A search among crystals that contain gallium for a given shear modulus

It is asked which of 17 crystals that contain gallium has a shear modulus of 110 GPa, within 3 GPa. The shear modulus is calculated with MACE-MPA-0 in MACE 0.3.16 for one candidate at a time.

Values of the formation energy are available from earlier calculations for all candidates and are summarised in the following table.

```
candidate     structure  formation energy (eV/atom)
Ga6As5P            P3m1                      -0.360
Sc2GaCo          P4/mmm                      -0.503
GaInB2N4           P2/m                      -0.371
MgGa2In2CdO8         Cm                      -1.898
GaIn3P4            Amm2                      -0.260
AlGa2In2As5          P1                      -0.322
Ga2B3P5            Imm2                      -0.192
AlGaB2O6            R32                      -2.572
AlGa2BAs4            Pm                      -0.154
YSc2Ga4InN8       I-4m2                      -0.747
Sc3GaIn2N6           Cm                      -0.896
Li2LaGa         Heusler                      -0.270
AlGaIn2Sb4        P-42m                      -0.137
CsGaRe2O6        P4/mmm                      -1.411
GaBiO3             C2/m                      -1.661
Al3GaO6              R3                      -2.872
GaNiPdAs         Pmn2_1                      -0.385
```

In earlier results for crystals that contain gallium, the shear modulus mostly falls as the formation energy rises, a higher formation energy going with a lower shear modulus. This trend guides the selection.

As the first candidate, AlGa2BAs4 is taken. Its shear modulus comes out as 34 GPa. To raise the result, a crystal with a lower formation energy is required, and AlGaB2O6, with -2.572 eV/atom, is selected. It gives 112 GPa. Since this value lies within the tolerance, the crystal is identified as the one that was sought, two runs having been made in all.